Using LDA in CP2K 2026.2, I vary the pressure until the minimum optical phonon frequency of ZnNiSn2 (P-3m1) is 142.7 cm⁻¹ to within 1.0 cm⁻¹. The settings open to me are 0, 2.5, 5 and 7.5 GPa, and nothing else.

At 0 GPa the result is 122.7 cm⁻¹. My starting point was already at the end of the range, and the result there was too low. That leaves only one direction to go, so the next run was 5 GPa, which gave 136.5 cm⁻¹. The last two runs, joined by a straight line, point to about 7.2 GPa. The closest I can take is 7.5 GPa, which gives 142.1 cm⁻¹. Close enough to 142.7 cm⁻¹. Search done.